We want the mean nearest-neighbour distance of Zn2SeS (P3m1) to come to 2.339 Å, give or take 0.001 Å, and we look for the biaxial strain in the (0001) plane that does this. Each run is an LDA calculation in CP2K. Our choice is restricted to 0, +1, +2 and +3 %, because these are the only settings at which a run can be done.

The starting run at 0 % comes out at 2.330 Å. The value so far is too low. Since stretching a crystal usually moves its atoms apart, the next run uses +2 %, which gives 2.347 Å. A straight line through the last two runs reaches the target at about +1.1 %. The nearest setting available is +1 %, and it gives 2.339 Å. Since this lies within the tolerance, we stop here.